Calculations with PBEsol in VASP are used to find, among 16 point defects in crystals that contain aluminium, one whose maximum gap near the Fermi level equals 1.154 eV within 0.070 eV. One candidate is calculated at a time. The distance to the site's neighbours of each candidate is known from earlier calculations and is listed below.

| candidate | crystal structure | defect | mean distance to neighbours (Å) |
|---|---|---|---|
| AlGa2AsP2 | I-4m2 | Sn-doped, cell of 30 atoms | 2.571 |
| GaAlP2 | P3m1 | Sn-doped, cell of 36 atoms | 2.571 |
| AlInAsP | Pmm2 | Ga-doped, cell of 24 atoms | 2.405 |
| Al3InAs4 | Cm | 8.33% Zn | 2.455 |
| Al2CdS4 | spinel | 6.25% As | 2.526 |
| MgAl2O4 | R3m | Sn-doped, cell of 28 atoms | 2.090 |
| AlAgS2 | I-42d | Cu-doped, cell of 32 atoms | 2.335 |
| AlIn2As3 | I-4m2 | Si-doped, cell of 30 atoms | 2.505 |
| AlGaAsP | P3m1 | Si-doped, cell of 36 atoms | 2.400 |
| AlN | R3m | Pb-doped, +2.25% biaxial strain in the (111) plane, cell of 32 atoms | 2.252 |
| Al2Ga3As4P | R3m | 6.25% S | 2.461 |
| AlIn2P3 | I-4m2 | Zn-doped, cell of 30 atoms | 2.362 |
| Al5InN6 | Cm | Ga-doped, cell of 24 atoms | 1.978 |
| Sc2AlN3 | Cmc2_1 | Pb-doped, cell of 36 atoms | 2.274 |
| AlGaAg2Te4 | I-4 | Zn-doped, cell of 32 atoms | 2.621 |
| Al2CS | R3m | Cl-doped, cell of 28 atoms | 2.522 |

In earlier results for point defects in crystals that contain aluminium, the maximum gap near the Fermi level was mostly smaller when the distance to the site's neighbours was larger. This tendency is used to select among the candidates. The first candidate is Pb-doped AlN, with a maximum gap near the Fermi level of 2.120 eV. The value is above the target. Next comes a crystal with a larger distance to the site's neighbours: Cl-doped Al2CS, at 2.522 Å. Its result is 0.700 eV. The straight line through the two most recent results reaches the target at a distance to the site's neighbours of about 2.436 Å. Al3InAs4 with 8.33% Zn, whose distance to the site's neighbours of 2.455 Å is nearest, yields 1.124 eV. The result is close enough to 1.154 eV, so this is the crystal that was looked for. The search took three runs.